Search over pressure for MnFe6Pt (Cmmm), target density 10.159 g/cm³ within 0.010 g/cm³, using PET-OMat-S in UPET. Only 0, 1.5, 3 and 4.5 GPa are available as settings.

Run 1, at 0 GPa, gives 10.063 g/cm³.

Because pressure raises the density and the current value is too low, 1.5 GPa is tried next. It gives 10.159 g/cm³. This is within tolerance, and the search ends after two runs.